**Which of the films that contain cobalt meets the electron affinity requirement**

Out of 9 films that contain cobalt, one with an electron affinity of 5.466 eV is wanted, within 0.040 eV. The electron affinity of each candidate is calculated separately, with PBEsol in GPAW 26.7.0.

The table below lists the mean nearest-neighbour distance of every candidate, taken from earlier calculations.

| candidate | crystal structure | film | mean nearest-neighbour distance (Å) |
|---|---|---|---|
| CoMoSi(110) | half-Heusler | 7.8 Å | 2.30 |
| CoIrSi2(100) | P2_1 | 4.6 Å | 2.33 |
| AlCoO3(0001) | R-3 | 8.6 Å | 1.83 |
| CoSbO4(110) | Imma | 4.2 Å | 1.86 |
| CdCoF4(010) | Cmmm | 6.9 Å | 2.07 |
| MgCoF4(010) | Cmmm | 6.6 Å | 1.95 |
| ScCoTe(110) | half-Heusler | 4.2 Å | 2.34 |
| CoNiCuRu(100) | I-4m2 | 3.6 Å | 2.33 |
| CoAgO2(11-20) | R-3m | 8.5 Å | 1.92 |

Earlier results for films that contain cobalt show that those with a larger mean nearest-neighbour distance mostly have a smaller electron affinity. This guides the choice of candidates. The search begins with MgCoF4(010). Its electron affinity is 5.063 eV. That is too low. A candidate with a smaller mean nearest-neighbour distance is needed, so AlCoO3(0001) (1.83 Å) comes next and gives 5.472 eV. That value is close enough to 5.466 eV, so this crystal is the one sought, found after two runs.